## Finding a wanted band gap among crystals of space group P3m1

My question here is which of 12 crystals of space group P3m1 reaches a band gap of 3.2 eV, with a tolerance of 0.1 eV. I answered it by calculating candidates one after another with PW91 in PySCF. The atomic positions and cell shapes are those obtained by an earlier relaxation with PBE.

The candidates and their known mean atomic masses are as follows.

```
candidate  mean atomic mass (u)
Si4SnC5                      29
AlGa5Sb6                     92
In2AsP                       84
Si3Ge                        39
Cd2AsCl                      84
Ga2AsP                       61
TaNb4CN4                     62
Al2AsP                       40
Al2InAs3                     66
ScAlN2                       25
TaCr4CN4                     46
YScInN3                      48
```

For crystals of space group P3m1, previous results indicate that the band gap is mostly smaller when the mean atomic mass is higher. This tells me which candidate to take next. For TaCr4CN4, the first candidate, I obtain 0.0 eV. This is too low, so I turned to a crystal with a lower mean atomic mass: ScAlN2, whose mean atomic mass is 25 u. It gives 3.2 eV. I stop here, since this crystal meets the target of 3.2 eV.